Among 9 crystals of space group Pmm2 that contain sulfur, the one with a minimum optical phonon frequency of 20 cm⁻¹, within 1 cm⁻¹, is sought. The minimum optical phonon frequency is calculated for one candidate at a time, with PET-MAD-S 1.6+D3(BJ) in UPET 0.3.1. The mean atomic mass of each candidate is available beforehand. It is shown here.

```
candidate   mean atomic mass (u)
Be3HgSe2S2                    56
Be2Cd2SeS3                    52
WMo3S8                        61
Mg2Cd2SeS3                    56
Mg3HgSe2S2                    62
TaReMo2S8                     68
Cd3HgSe2S2                    95
Cd2Hg2SeS3                   100
Zn3HgSe2S2                    77
```

For crystals of space group Pmm2 that contain sulfur, earlier results indicate that a higher mean atomic mass mostly goes with a lower minimum optical phonon frequency. The candidates are chosen with this in mind.

The search begins with Cd2Hg2SeS3. It gives 18 cm⁻¹.

This is too low. So a crystal with a lower mean atomic mass is taken next: Zn3HgSe2S2, with 77 u. It gives 20 cm⁻¹.

This crystal meets the requirement. The search is finished after two runs.